The aim of this search is to find the biaxial strain in the (0001) plane at which the mean nearest-neighbour distance of Co3RuSi3Ge (R3) reaches 2.338 Å, within 0.001 Å. The question is answered with PET-OMat-S calculations in UPET. Only the settings -3, -2, -1 and 0 % are available for the runs.

The initial run is made at 0 % and gives 2.343 Å.

Stretching a crystal usually moves its atoms apart, as is known from physics. With the current value too high, this fixes the side on which the next setting lies, and -2 % was therefore run. Its result was 2.329 Å.

The last two runs define a straight line that crosses the target at about -0.7 %. Of the available settings, -1 % is closest, and it yields 2.338 Å.

With this result the target of 2.338 Å is met within the tolerance, and the search ends.